Which biaxial strain in the (0001) plane brings AlSb (wurtzite) to the wanted mean nearest-neighbour distance

To find the biaxial strain in the (0001) plane at which the mean nearest-neighbour distance of AlSb (wurtzite) comes to 2.7033 Å (within 0.0009 Å), I did a series of PBE calculations with GPAW. For the setting itself, the options are limited to 0, +0.8, +1.6 and +2.4 %.

The first run, at 0 %, gave 2.6896 Å. With the current value too low, and given that stretching a crystal usually moves its atoms apart, the sensible next step was +1.6 %. It produced 2.7051 Å. With the target between the values at 0 % and +1.6 %, the next setting was +0.8 %, which gave 2.7027 Å. This lands close enough to the target of 2.7033 Å, and the search ended after three runs.